Finding the pressure that gives AlP (zinc blende) the wanted minimum direct gap

Using r2SCAN+D3(BJ) in GPAW, we looked for the pressure at which the minimum direct gap of AlP (zinc blende) comes to 4.060 eV, allowing a deviation of 0.020 eV. Calculations are available only at 0, 1.5, 3 and 6 GPa, so the answer is limited to these settings.

At 1.5 GPa, the starting point, the result is 4.114 eV. This is too high, and since one run does not show which way to go, we made a second run at 0 GPa, which gives 4.008 eV. Since the target of 4.060 eV lies between the results for 0 GPa and 1.5 GPa, which are neighbours among the available settings, and neither is within the tolerance, the search finds no suitable setting. The best is 0 GPa with 4.008 eV. A straight line through both results meets the target near 0.7 GPa.